# Screening crystals of three elements for a given Young's modulus

Question: which of 9 crystals of three elements reaches a Young's modulus of 105.7 GPa, within 8.0 GPa? Candidates are taken one by one and calculated with SevenNet-0+D3(BJ) in SevenNet. For each candidate, the formation energy is already available from earlier work. The table lists them.

```
candidate,formation energy (eV/atom)
Al4BiSb3 (P-4m2),-0.025
AlInO3 (R3c),-2.348
Ga5As4P (R3m),-0.327
GaAlN2 (P3m1),-1.083
Hf5SiN8 (F-43m),-1.659
MgHf2O5 (Cmcm),-3.401
BiSbTe3 (P2/m),-0.198
TaCuO3 (R-3c),-2.028
ZnSn7O8 (Cm),-1.356
```

Among crystals of three elements, a higher formation energy has mostly gone with a lower Young's modulus in earlier results. The search uses this to pick candidates. The search begins with BiSbTe3, whose Young's modulus is 36.0 GPa. That is below the target, so the next candidate has a lower formation energy: GaAlN2, at -1.083 eV/atom. It gives 256.4 GPa. The linear estimate from the last two results is a formation energy of about -0.478 eV/atom. The closest remaining candidate is Ga5As4P (-0.327 eV/atom). It gives 71.3 GPa. Summary after three runs: the wanted crystal should have a formation energy somewhere between -1.083 eV/atom and -0.327 eV/atom, going by the results and the rule behind the search. The untried candidates all lie outside this range, so the search ends here. The closest value obtained was 71.3 GPa, for Ga5As4P.